Screening crystals that contain gallium by volume per atom

One of 11 crystals that contain gallium is to be found whose volume per atom is 25.2 Å³, to within 0.5 Å³. PBE+D3(BJ) calculations in VASP treat one candidate at a time. Already known for every candidate is its mean atomic mass:

```
candidate      structure  mean atomic mass (u)
GaIn2Te4            P3m1                115.68
AlGaCl6               C2                 38.68
GaInSeS              R3m                 73.89
GaSe         zinc blende                 74.35
Ga2CdSiO6          P-3m1                 37.59
GaIn2Se4            P3m1                 87.89
Ga3InTeSeS2         P3m1                 74.33
Sr3GaN3           P6_3/m                 53.51
GaSe                 R3m                 74.35
GaSb3Te6              Cm                120.06
Ga2In2TeSe3           Cm                 91.70
```

For crystals that contain gallium, a higher mean atomic mass has mostly gone with a larger volume per atom in earlier results, and the choice follows this.

GaIn2Te4 is calculated first and gives 33.3 Å³.

Too high, so next a crystal with a lower mean atomic mass: GaSe (zinc blende), at 74.35 u. It gives 28.4 Å³.

Drawing a straight line through the last two results gives a mean atomic mass of about 47.36 u. The closest remaining crystal is Sr3GaN3, at 53.51 u, with 19.0 Å³.

A linear estimate puts the target at a mean atomic mass of about 67.26 u. GaInSeS, at 73.89 u, is the nearest remaining candidate and gives 25.1 Å³.

The search is over: this is the crystal sought. Total: four runs.